**Search for a target density of states near the Fermi level among films that contain scandium**

For 13 films that contain scandium, the question is which one reaches a density of states near the Fermi level of 0.647 states/eV per atom within 0.060 states/eV per atom. One candidate after another is calculated with PBEsol, using Quantum ESPRESSO 7.5.

Each candidate's mean nearest-neighbour distance, from earlier calculations, appears in the table below.

| candidate | crystal structure | film | mean nearest-neighbour distance (Å) |
|---|---|---|---|
| ScAg(110) | CsCl type | 9.6 Å | 2.83 |
| YSc2(11-20) | R-3m | 8.4 Å | 3.14 |
| ScIr3(111) | Cu3Au type | 9.0 Å | 2.71 |
| ScCd3(0001) | P6_3/mmc | 4.8 Å | 2.93 |
| MgSc2V2Cd(100) | Cmmm | 5.7 Å | 2.67 |
| Sc3Pb(100) | I4/mmm | 6.5 Å | 3.08 |
| ScSe(001) | rock salt | 10.8 Å | 2.68 |
| ScVB2(010) | P2_1/m | 7.6 Å | 2.00 |
| Sc2AlIn3N6(100) | – | 10 Å, Al at the surface | 2.11 |
| MgScAl2(111) | – | 8 Å, Al at the surface | 3.00 |
| ScBC(11-20) | P6_3/mmc | 7.3 Å | 1.89 |
| ScBS3(100) | I-4m2 | 5.1 Å | 2.07 |
| YSc4N5(110) | I4/mmm | 6.9 Å | 2.19 |

Earlier results for films that contain scandium show that those with a larger mean nearest-neighbour distance mostly have a higher density of states near the Fermi level, and this guides the choice.

The first candidate is ScCd3(0001), with a calculated density of states near the Fermi level of 1.205 states/eV per atom. This is too high, so a crystal with a smaller mean nearest-neighbour distance comes next: ScSe(001), whose mean nearest-neighbour distance is 2.68 Å. It gives 0.640 states/eV per atom. In total two runs were needed to find the crystal that was looked for.